We search 11 zinc-doped crystals that contain nitrogen for a change in volume per atom of 1.201 %, within 0.080 %, with one r2SCAN calculation in the unnamed code per candidate.

Previously calculated distances to the site's neighbours of the candidates are given in the table below.

```
candidate  crystal structure                      defect  mean distance to neighbours (Å)
MgGa2GeN4                I-4  Zn-doped, cell of 40 atoms                           2.0025
NbN                NiAs type  Zn-doped, cell of 36 atoms                           2.2508
Mn3N2                 I4/mmm  Zn-doped, cell of 40 atoms                           2.1968
AlGaB4N6                  Cm  Zn-doped, cell of 72 atoms                           1.8763
Al5In3N8                  Pm  Zn-doped, cell of 32 atoms                           2.0321
Al3InN4                 P3m1  Zn-doped, cell of 32 atoms                           2.0172
ScAl2GaN4                 Pm  Zn-doped, cell of 32 atoms                           1.9964
AlIn3N4                   Pm  Zn-doped, cell of 32 atoms                           2.0855
Al3GaP2N2               P3m1  Zn-doped, cell of 32 atoms                           2.1242
In6PN5                  P3m1  Zn-doped, cell of 48 atoms                           2.1000
Ge3N4                 P6_3/m  Zn-doped, cell of 42 atoms                           1.9367
```

Previous results for zinc-doped crystals that contain nitrogen link a larger distance to the site's neighbours mostly to a smaller change in volume per atom, and the choice is based on this. First, Zn-doped AlIn3N4 is calculated, giving 0.949 %. The value falls short of the target, so Zn-doped Al5In3N8, with a smaller distance to the site's neighbours of 2.0321 Å, comes next and gives -1.651 %. Zn-doped Al5In3N8 moved away from the target despite the rule of thumb, showing that the distance to the site's neighbours does not decide alone. The search continues. Being too low, the result calls for a smaller distance to the site's neighbours. Zn-doped Ge3N4, with 1.9367 Å, gives 1.165 %. This crystal matches the target of 1.201 % within tolerance and is the one sought, found after three runs.